For Ir (fcc), the question is which biaxial strain in the (001) plane yields an electron mean free path at 300 K of 8.3 nm, within 0.1 nm. The answer is sought through PBEsol calculations performed with the unnamed plane-wave code. Only the settings -3, -1.5, 0, +1.5 and +3 % are accessible to the calculations.

At 0 %, the initial calculation yields 9.1 nm. This is too high. As a single run does not show which direction to take, a second run is made at −3 %. It gives 9.9 nm. A linear estimate from the last two results places the target near +3.0 %. At +3 %, the closest setting available, the value is 7.1 nm. The results at 0 % and +3 % enclose the target. The next run, at +1.5 %, gives 8.2 nm. The target of 8.3 nm is met at +1.5 %, with 8.2 nm. The search took four runs. An interpolation between the runs places the exact value of 8.3 nm at approximately +1.33 %.